Search over biaxial strain in the (001) plane for a chosen band gap of ScSn2BiO6 (Imm2)

The question was at which biaxial strain in the (001) plane the band gap of ScSn2BiO6 (Imm2) would be 0.328 eV, with a tolerance of 0.005 eV. It was answered by runs with PBE in VASP 6.6.1. Calculations could be carried out only at -4.5, -3, -1.5 and 0 %.

The search began at -3 %, where the calculation gave 0.365 eV. With the result too high and no direction yet known, the next run was placed at 0 %. It gave 0.264 eV. A straight line through the last two runs reached the target at about -1.9 %. The nearest available setting, -1.5 %, gave 0.330 eV. This met the tolerance, and the search stopped after three runs.

The table below gives every run described above, in the order of execution.

```
strain (%)  band gap (eV)
-3                  0.365
0                   0.264
-1.5                0.330
```